Finding the biaxial strain in the (0001) plane that gives ZnBeTeSe (P3m1) a target band gap

Search over biaxial strain in the (0001) plane for ZnBeTeSe (P3m1), target band gap 1.27 eV within 0.01 eV, using PBEsol in VASP. The settings are limited to -1.5, -0.75, 0, +0.75 and +1.5 %.

Start at +1.5 %, giving 1.23 eV.
With the first run at an end of the range and its value too low, only one direction is left. Running 0 % gives 1.31 eV.
A straight line through the last two results points to about +0.75 %. +0.75 % is the nearest setting and gives 1.27 eV.
This is within tolerance, and the search ends after three runs.